## A search over the pressure for a wanted lattice parameter c of BaCaCl2F2 (R-3m)

The question here is which pressure gives BaCaCl2F2 (R-3m) a lattice parameter c of 28.68 Å, to within 0.09 Å. Calculations with PBE, run in VASP, are used to answer it. We can perform runs at 0, 1, 2 and 4 GPa, but at no other settings.

The first run, at 0 GPa, gives 29.54 Å. The present result is too high, and pressure usually shortens the lattice parameters. This points to 2 GPa as the next setting. There the value comes out at 28.22 Å. A straight line through the last two runs reaches the target at about 1.3 GPa. The nearest available setting is 1 GPa, which gives 28.65 Å. With 28.65 Å, the run at 1 GPa meets the target. The answer is therefore 1 GPa, found after three runs.

The table below lists all runs described above, in the order in which they were carried out.

```
pressure (GPa)  c (Å)
0               29.54
2               28.22
1               28.65
```